## Search over pressure for a target density in MoSnO5 (Amm2)

This search aimed to find the pressure that brings the density of MoSnO5 (Amm2) to 5.02 g/cm³, within 0.02 g/cm³. All runs used PBEsol in the unnamed code. Calculations could be set up at 0, 5, 10 and 15 GPa and at no other settings.

A first run was made at 10 GPa and gave 5.30 g/cm³. Because pressure raises the density and the last result was too high, the next setting followed directly: 5 GPa. Its run gave 5.17 g/cm³. Drawing a straight line through the last two results put the target near -0.8 GPa. The closest setting we could use was 0 GPa. It gave 5.02 g/cm³. That result met the target of 5.02 g/cm³, and no further runs were made.